Goal: the biaxial strain in the (110) plane at which the strain normal to the plane of AlPtMo6 (Pm-3) reaches 0.720 %, within 0.200 %. Calculations use PET-OMat-S in UPET. Calculations can be done for -1.6, -0.8, +0.8 and +1.6 % and for no other settings.

Starting point: +0.8 %. Result: -0.825 %. The result is too low. From physics, a crystal that is stretched in a plane usually gets thinner across it. That points to -1.6 % as the next setting. -1.6 % gives 1.559 %. By a straight line through the last two results, the target lies near -0.76 %. -0.8 % is the closest setting available. It yields 0.750 %. The value is within the tolerance. The target was 0.720 %. Runs made: three runs.